## Target lattice parameter b of HfVO4 (Cmmm): scan over pressure

Calculations with PBEsol in VASP were run for HfVO4 (Cmmm) to find the pressure giving a lattice parameter b of 6.50 Å, within 0.01 Å. Runs were limited to 0, 2, 4 and 8 GPa, and the answer was sought among these settings only.

Starting at 2 GPa, the calculation returned 6.57 Å.

The next setting followed from physics: pressure usually shortens the lattice parameters. As the value was too high, we ran 8 GPa, which gave 6.50 Å. With this result inside the tolerance, the search was complete after two runs.